Tuning the lattice parameter a of VCo2Sn (Heusler) through the share of Co replaced by Ni

Calculations with PBE in Quantum ESPRESSO 7.5 are used to find the share of Co replaced by Ni at which VCo2Sn (Heusler) has a lattice parameter a of 6.038 Å, to within 0.002 Å. At settings other than 0, 62.5, 75 and 100 %, no runs could be done.

A first run at 0 % results in 6.016 Å.

With the first run at the limit of the range and its value too low, only the settings on the far side were left to try. 75 % came next and gave 6.038 Å. With 6.038 Å at 75 %, the target is met after two runs.